**Required strain along [010] under uniaxial stress for a given band gap of MgZnSi2O6 (Cm)**

For MgZnSi2O6 (Cm) I looked for the strain along [010] under uniaxial stress that gives a band gap of 3.439 eV, accepting a deviation of up to 0.006 eV. The calculations were done with PBEsol in VASP. My runs are limited to -1, 0, +1 and +2 %.

My first setting was 0 %, which gives 3.406 eV.
The value is below the target. With only one point I cannot tell which way to move, so I ran a second calculation at -1 %, which gives 3.441 eV.
This value is acceptable, and I stopped the search.
Exactly 3.439 eV would need about -0.94 %, interpolated between the runs.